The question here is at which biaxial strain in the (001) plane the strain normal to the plane of Si2GeSnO8 (Pm) reaches 2.245 %, within 0.200 %. We answer it with PBEsol calculations in VASP. The settings available for a run are -2, -1, +1 and +2 %, and nothing in between.

We start at +1 % and get -1.058 %. Running -1 % next gives 1.070 %. This setting was chosen because the value was too low and a crystal that is stretched in a plane usually gets thinner across it. Going by a straight line through the two latest results, the target should be at roughly -2.1 %. So we take -2 %, the nearest available, and obtain 2.126 %. Since the value is within the tolerance, the workflow stops at this point.